A target maximum zone-centre phonon frequency without LO shift among crystals of space group P-6m2

Using UPET and PET-MAD-S 1.6, the maximum zone-centre phonon frequency without LO shift of 14 crystals of space group P-6m2 is calculated one candidate at a time until a value of 314.15 cm⁻¹ within 20.00 cm⁻¹ is found. The table below lists the known mean atomic mass of each candidate.

| candidate | mean atomic mass (u) |
|---|---|
| CaScSiH | 28.53 |
| Sc2TaNbN4 | 52.47 |
| ScCu2N2Cl | 39.25 |
| Na6BiAs | 52.73 |
| BaHgBi | 182.30 |
| HfRuN2 | 76.89 |
| Pt4GePb | 176.69 |
| W2Mo3N5 | 72.56 |
| Ta2SeS | 118.23 |
| ScCu2IN2 | 54.49 |
| InCu3AuBi | 118.57 |
| CuPd2Bi | 121.34 |
| Ag2SnBi | 135.86 |
| Zr2VN3 | 45.90 |

For crystals of space group P-6m2, earlier results indicate that the maximum zone-centre phonon frequency without LO shift is mostly lower where the mean atomic mass is higher. Candidates are chosen accordingly.

For CuPd2Bi, the first candidate, a maximum zone-centre phonon frequency without LO shift of 202.10 cm⁻¹ is obtained. A lower mean atomic mass is sought because the last value is too low. The candidate Ta2SeS (118.23 u) is taken and gives 307.73 cm⁻¹. This is the crystal that was looked for. The search is concluded after two runs.